This memo sets out a search for the share of P replaced by As giving AlIn3SbP3 (Amm2) a volume per atom of 28.7 Å³ within 0.1 Å³, using PBE calculations in GPAW. The settings that can be calculated are 0, 33.3, 66.7, 83.3 and 100 %. Values in between cannot be run.

The first run, at 0 %, gives 27.1 Å³. The initial run was made at a limit of the range, and its value is below the target. With only one side left to explore, the next run is 33.3 %. The result is 27.9 Å³. The last two runs, joined by a straight line, point to about 67 %. The run at 66.7 %, the nearest available, gives 28.7 Å³. That lies within tolerance, and no further runs are needed.